We have 12 crystals of two elements. We want one whose density of states near the Fermi level is 0.599 states/eV per atom, give or take 0.020 states/eV per atom. Candidates are calculated one by one with RPBE+D3 in GPAW.

The table shows the mean nearest-neighbour distance for every candidate, taken from earlier calculations.

\begin{tabular}{lrr}
\hline
candidate & structure & mean nearest-neighbour distance (Å) \\
\hline
Ga2Au & antifluorite & 2.665 \\
GaSe & zinc blende & 2.670 \\
GaP & rock salt & 2.580 \\
GaSe & rock salt & 2.758 \\
LaB6 & Pm-3m & 1.855 \\
SiC & Cm & 1.753 \\
In2Au & antifluorite & 2.884 \\
SiC & NiAs type & 2.039 \\
Be2Si & antifluorite & 2.273 \\
Al2Au & antifluorite & 2.603 \\
SiC & WC type & 2.091 \\
InSe & zinc blende & 2.851 \\
\hline
\end{tabular}

For crystals of two elements, earlier results link mean nearest-neighbour distance and density of states near the Fermi level. Where the mean nearest-neighbour distance is larger, the density of states near the Fermi level is mostly higher too. That steers the search. The first candidate is SiC (NiAs type). Its density of states near the Fermi level comes out at 0.113 states/eV per atom. This is below the target. Next comes InSe, whose mean nearest-neighbour distance is larger: 2.851 Å. It gives 0.592 states/eV per atom. The search ends here. This crystal is the one.